At which share of Ni replaced by Pt does the lattice parameter c of Ni2SiGe (P2_1/m) come to 5.89 Å? The answer is found by calculations with PET-OMat-S in UPET. A deviation of up to 0.02 Å is accepted. Only the settings 0, 25, 50, 75 and 100 % are available for runs.

At 0 %, the first run gives 5.78 Å. An extreme setting was used first. Its result is too low. This leaves the settings on one side only. The workflow selects 25 % from them and obtains 5.89 Å. The result is close enough to the target. The search finishes after two runs.